This section describes how I searched 12 single layers for an ionisation energy of 6.3 eV (within 0.1 eV), computing the ionisation energy for each candidate in turn with PBE0@PBE in GPAW. The crystal structures had been relaxed with PBE before these calculations. The table below gives the band gap of every candidate, taken from earlier calculations.

| candidate | band gap (eV) |
|---|---|
| AlGa2Se2S | 3.638 |
| MgSbSe3 | 2.554 |
| GeTe | 1.866 |
| Bi4Te3Se3 | 1.942 |
| SbI3 | 3.506 |
| Bi2Te3 | 2.013 |
| GaInTe2 | 2.671 |
| BiAsTe2Se | 1.532 |
| MoS2 | 2.833 |
| Sb4Te2Se3S | 1.388 |
| HfPtSe4 | 2.170 |
| Bi4TeS5 | 2.196 |

To choose among the candidates, I relied on earlier results for single layers: in these, the ionisation energy is mostly higher where the band gap is larger.

1. The first candidate is MgSbSe3, whose ionisation energy comes out as 6.9 eV.
2. To bring the result down, I turned to Bi4Te3Se3, which has a smaller band gap of 1.942 eV. Its result is 6.3 eV.

With this result, the crystal meets the target value 6.3 eV, and no further candidates were needed.